Calculations with PET-OMAD-S in UPET show at which biaxial strain in its plane the mean nearest-neighbour distance of ZrSnSe4 (single layer) comes to 2.6767 Å, within 0.0010 Å. The available settings are -1.6, -0.8, 0, +0.8 and +1.6 %. No others can be used.

We start at 0 %. The result is 2.6829 Å. The value so far is too high. It is known that stretching a crystal usually moves its atoms apart. The next run therefore used -0.8 % and gave 2.6763 Å. This is close enough to the target of 2.6767 Å. The search stops here.